**Selecting from sheets that contain tungsten by work function**

One candidate at a time, the work function of 11 sheets that contain tungsten is calculated with PBEsol in the unnamed code until one lies within 0.040 eV of 5.735 eV.

From earlier calculations, the mean nearest-neighbour distances of the candidates are as follows.

```
candidate   mean nearest-neighbour distance (Å)
Ta4WS10                                    2.44
NbWTe4                                     2.73
VWSe4                                      2.48
Ti2W2MoS10                                 2.39
ZrW2MoSe8                                  2.54
W2MoSn2S10                                 2.42
VWTe4                                      2.67
Zr2VWTe8                                   2.76
TaW2Se3S3                                  2.44
Ta2W2MoS10                                 2.41
VWS4                                       2.35
```

In earlier results for sheets that contain tungsten, the work function is mostly smaller where the mean nearest-neighbour distance is larger. This is used to choose the next candidate.

For VWTe4, the first candidate, the work function comes out as 4.896 eV. Since the result is below the target, the next candidate has a smaller mean nearest-neighbour distance. The choice is Ta2W2MoS10 (2.41 Å), which gives 5.797 eV. The value lies above the target, so the search turns to a larger mean nearest-neighbour distance and takes W2MoSn2S10, at 2.42 Å. This gives 5.727 eV. That value lies close enough to 5.735 eV, and this crystal ends the search after three runs.